La2ScAlO6 (P4/mmm) and its volume per atom: a scan of pressure

The volume per atom of La2ScAlO6 (P4/mmm) is calculated at several values of pressure with CHGNet 0.3.0 in the chgnet package, until it reaches 12.144 Å³ to within 0.020 Å³. Calculations are available only at 0, 2, 4, 6 and 8 GPa.

The initial calculation, at 0 GPa, returns 12.280 Å³. At this stage the result is too high. It is known that pressure lowers the volume per atom, so the search moved to 2 GPa, which gave 12.148 Å³. As this is within the tolerance around the target, the search ends.